For ZnS (zinc blende), the biaxial strain in the (001) plane is sought at which the minimum direct gap equals 2.001 eV, within 0.005 eV. Calculations with PBEsol, carried out in GPAW, provide the answer. The available settings are restricted to -1, -0.5, 0, +0.5 and +1 %, and no intermediate values can be computed.

Starting at -1 %, one obtains 2.092 eV. The first run used a setting at one end of the available range, and its result was too high. Only settings on one side therefore remain, and the next run uses -0.5 %, which gives 2.090 eV. Although the change moved toward the target, it fell short, so the search proceeds further, to 0 %. The result there is 2.087 eV. Since the last result approached the target without reaching it, the setting is moved further on, to +0.5 %, yielding 2.043 eV. On a linear estimate from the preceding two runs, the target should be met near +0.98 %. The next run is at +1 %, the nearest setting available, and gives 2.002 eV. It agrees with the target of 2.001 eV within the tolerance, which concludes the search.

The table below records each run in the sequence in which it was performed.

| strain (%) | minimum direct gap (eV) |
|---|---|
| -1 | 2.092 |
| -0.5 | 2.090 |
| 0 | 2.087 |
| 0.5 | 2.043 |
| 1 | 2.002 |